# Identifying a crystal with the required density of states near the Fermi level from among crystals that contain scandium

Which of 13 crystals that contain scandium has a density of states near the Fermi level of 0.429 states/eV per atom, within 0.040 states/eV per atom? Candidates are calculated one by one, using PBEsol in VASP.

Previous calculations provide the mean nearest-neighbour distance for each candidate, as follows.

| candidate | structure | mean nearest-neighbour distance (Å) |
|---|---|---|
| Sc2AlSb3 | P-6m2 | 2.8900 |
| ErSc | WC type | 3.3209 |
| ScNi2Sn | Heusler | 2.6748 |
| Sc2ZnCuSi4 | P-4m2 | 2.5805 |
| ScMnO3 | P6_3/mmc | 1.9503 |
| Mg2Sc | P6_3/mmc | 3.1956 |
| ScTaP2 | P-3m1 | 2.5274 |
| ScWO4 | Cmmm | 1.9735 |
| Sc2ZnPd | Heusler | 2.8463 |
| Y2ScNb | Pmm2 | 3.0652 |
| LaScRuBiO6 | R3 | 2.0967 |
| Sc2CO | R-3m | 2.2583 |
| Sc2Pd2Pb | P4/mbm | 2.7970 |

The selection draws on earlier results for crystals that contain scandium, in which a larger mean nearest-neighbour distance has mostly been accompanied by a higher density of states near the Fermi level.

Starting with ScWO4, the density of states near the Fermi level comes out at 0.347 states/eV per atom. The value falls short of the target. We therefore moved to LaScRuBiO6, whose mean nearest-neighbour distance is larger at 2.0967 Å, and obtained 0.419 states/eV per atom. That identifies the crystal sought. The search is complete after two runs.